A target minimum direct gap among crystals of space group Cm

We have 11 crystals of space group Cm. We want one with a minimum direct gap of 4.018 eV, give or take 0.200 eV. Each candidate is calculated in turn with r2SCAN+rVV10 in the unnamed code.

Previous calculations already give one property for each candidate. That property is the mean nearest-neighbour distance. The table shows it.

| candidate | mean nearest-neighbour distance (Å) |
|---|---|
| Y2TiSiO7 | 1.7996 |
| W2Mo2TeSe7 | 2.5420 |
| BiSb5Te6Se3 | 2.9855 |
| CuCNO | 1.3698 |
| LaLuTa2S8 | 2.4323 |
| Y2HfSiO7 | 1.8473 |
| Ta2PtP3F3 | 2.1808 |
| CrW2MoO12 | 1.7279 |
| Y2ZrSiO7 | 1.8526 |
| MoSeS | 2.4420 |
| BiSbS3 | 2.5395 |

Earlier results on crystals of space group Cm help here. Where the mean nearest-neighbour distance is larger, the minimum direct gap is mostly smaller. The next candidate is chosen on this basis.

The search begins with BiSb5Te6Se3, which gives 0.229 eV.

The result is too low. Y2ZrSiO7 has a smaller mean nearest-neighbour distance, namely 1.8526 Å. It comes out at 5.244 eV.

The linear estimate from the last two results is a mean nearest-neighbour distance of about 2.1296 Å. Among the remaining candidates, Ta2PtP3F3 is nearest, with 2.1808 Å. The result is 0.767 eV.

The search ends here without a match. From the results so far and the rule that guided the search, the wanted crystal should have a mean nearest-neighbour distance between 1.8526 Å and 2.1808 Å. None of the untried candidates has a mean nearest-neighbour distance in that range. The closest result was that of Y2ZrSiO7, at 5.244 eV.